Here is how I looked for the biaxial strain in the (110) plane that brings the minimum direct gap of LiCdPO4 (I-4) to 3.692 eV, within 0.007 eV. All runs used PBE+D3(BJ) in GPAW. These calculations start from structures that had already been relaxed with PBE. Keep in mind that the calculations can only be done at -1.6, -0.8, 0, +0.8 and +1.6 %.

I started at 0 %, which gave 3.751 eV.

Since the value was too high and a single run gives no direction, I tried +1.6 % next and got 3.623 eV.

The last two runs, joined by a straight line, point to roughly +0.74 %. I used +0.8 %, the closest available, and it gave 3.688 eV.

That was close enough, so the search ended after three runs.